## Finding the share of Zn replaced by Cd that gives MgZn2O3 (P3m1) the wanted mean nearest-neighbour distance

Our goal here: a mean nearest-neighbour distance of 2.0601 Å for MgZn2O3 (P3m1), within 0.0090 Å, by choosing the right share of Zn replaced by Cd. All runs are done with PBEsol in the unnamed code. The available settings are 0, 25, 50, 75 and 100 %. Nothing in between can be computed.

At 100 %, our first calculation gives 2.0776 Å. The first run, at the outermost setting, gave a value that is too high. With that, the search can only move in one direction. Next comes 75 %, with a result of 2.0350 Å. The target of 2.0601 Å lies between the results for the neighbouring settings 75 % and 100 %, but neither result is within the tolerance. The closer of the two is 100 %, with 2.0776 Å. A straight line between the two results reaches 2.0601 Å at about 90 %.